The aim is a density of 2.4 g/cm³ (tolerance 0.1 g/cm³) for MgI2 (CdI2 type), to be reached by varying the share of I replaced by Cl. Calculations use r2SCAN+D3(BJ) in GPAW. The accessible settings are restricted to 0, 16.7, 83.3 and 100 %.

We start at 16.7 % and obtain 4.2 g/cm³. Too high, but a single point leaves the direction open, so a second run follows at 0 %. It yields 4.5 g/cm³. The wrong direction was taken, so the next run lies on the other side, at 83.3 %. It gives 2.8 g/cm³. The change was in the right direction but too small. Moving further, to 100 %, yields 2.4 g/cm³. The search ends at 100 %, where the result of 2.4 g/cm³ matches 2.4 g/cm³ within tolerance, after four runs.